### Finding a wanted entropy at 298 K among crystals that contain zirconium

Which of 8 crystals that contain zirconium has an entropy at 298 K of 30.1 J/(K·mol of atoms), within 0.6 J/(K·mol of atoms)? Each candidate is calculated in turn. The calculations use PET-OMAD-S in UPET 0.3.1.

Known values of the mean atomic mass for the candidates are these.

| candidate | mean atomic mass (u) |
|---|---|
| LuZrRu2 (Heusler) | 117.08 |
| ZrNb3C4 (Pm-3m) | 52.25 |
| ZrTiN2 (P-6m2) | 41.78 |
| ScZrRu2 (P4/mmm) | 84.58 |
| ZrHf2B6 (R-3m) | 57.01 |
| ZrHfNi4Si4 (Cmmm) | 61.68 |
| ZrTi3Ni4Sn4 (P-43m) | 78.70 |
| ZrMo2 (cubic Laves) | 94.37 |

Among crystals that contain zirconium, a higher mean atomic mass mostly goes with a higher entropy at 298 K. Earlier results show this. The choice of candidate follows from it.

ZrTiN2 is calculated first. Its entropy at 298 K is 16.3 J/(K·mol of atoms).

The value falls short. A higher mean atomic mass should help. ScZrRu2 has 84.58 u and gives 30.4 J/(K·mol of atoms).

It matches the target of 30.1 J/(K·mol of atoms). The search stops after two runs.